Target: an elastic constant C13 of 141.95 GPa, within 5.00 GPa, among 9 crystals of space group I4mm. Each candidate is calculated in turn with r2SCAN in the unnamed plane-wave code.

Below are the candidates with their formation energy, obtained in earlier calculations.

```
candidate     formation energy (eV/atom)
Ca4BiSbO                          −1.796
TaWGe                              0.066
KNa2AuO2                          −1.188
Ca4BiAsO                          −1.841
Ca4BiPO                           −1.812
Ta2V2Si4As3P                      −0.503
ScIrSi3                           −0.662
TiAlAg                            −0.216
TiAlCu                            −0.318
```

Among crystals of space group I4mm, a higher formation energy has mostly gone with a higher elastic constant C13 in earlier results, and the search uses this as a guide.

1. Starting with KNa2AuO2 gives an elastic constant C13 of 37.36 GPa.
2. The value is below target. A higher formation energy should help, so TaWGe (formation energy 0.066 eV/atom) was run next and gives 157.80 GPa.
3. Drawing a straight line through the last two points places the target near a formation energy of −0.099 eV/atom. TiAlAg (−0.216 eV/atom) is nearest among those left and gives 91.09 GPa.

After three runs, the search ends without a candidate. The guiding rule and the data collected place the required formation energy between −0.216 eV/atom and 0.066 eV/atom, and no remaining untried candidate lies there. Closest result: TaWGe, with 157.80 GPa.